Which of 14 crystals that contain nitrogen has a formation energy of -0.6280 eV/atom, to within 0.0500 eV/atom? I answer it with PBEsol in Quantum ESPRESSO 7.5, one candidate after another.

The table below lists the mean nearest-neighbour distance of each candidate from earlier calculations.

```json
[
  {"candidate": "AlIn3N4", "structure": "C2/m", "mean nearest-neighbour distance (Å)": 2.157},
  {"candidate": "Ga3PN2", "structure": "I-4m2", "mean nearest-neighbour distance (Å)": 2.045},
  {"candidate": "AlIn3N4", "structure": "P6_3mc", "mean nearest-neighbour distance (Å)": 1.989},
  {"candidate": "Ti2N", "structure": "rutile", "mean nearest-neighbour distance (Å)": 2.059},
  {"candidate": "GaB2AsN2", "structure": "P3m1", "mean nearest-neighbour distance (Å)": 1.775},
  {"candidate": "Cu2NF", "structure": "P-4m2", "mean nearest-neighbour distance (Å)": 1.928},
  {"candidate": "ZrTaN", "structure": "P31m", "mean nearest-neighbour distance (Å)": 2.182},
  {"candidate": "Nb5MoN6", "structure": "P-6m2", "mean nearest-neighbour distance (Å)": 2.200},
  {"candidate": "VW3CN3", "structure": "P3m1", "mean nearest-neighbour distance (Å)": 2.144},
  {"candidate": "Ni2BrN", "structure": "P3m1", "mean nearest-neighbour distance (Å)": 1.960},
  {"candidate": "Al2GaAsN2", "structure": "P3m1", "mean nearest-neighbour distance (Å)": 2.012},
  {"candidate": "Hf2TiCN2", "structure": "I4mm", "mean nearest-neighbour distance (Å)": 2.165},
  {"candidate": "TiPbN2", "structure": "P4/nmm", "mean nearest-neighbour distance (Å)": 2.046},
  {"candidate": "VWCN", "structure": "P3m1", "mean nearest-neighbour distance (Å)": 2.079}
]
```

Among crystals that contain nitrogen, a larger mean nearest-neighbour distance mostly goes with a lower formation energy, according to earlier results. That guides which candidate I try.

1. GaB2AsN2 goes first, at -0.1228 eV/atom.
2. The value is too high. Next is Cu2NF, with a larger mean nearest-neighbour distance of 1.928 Å, and it gives -0.1742 eV/atom.
3. Too high, so I move to a larger mean nearest-neighbour distance. Al2GaAsN2 has 2.012 Å and comes out at -0.6539 eV/atom.

This lies within the tolerance, so the search ends with this crystal after three runs.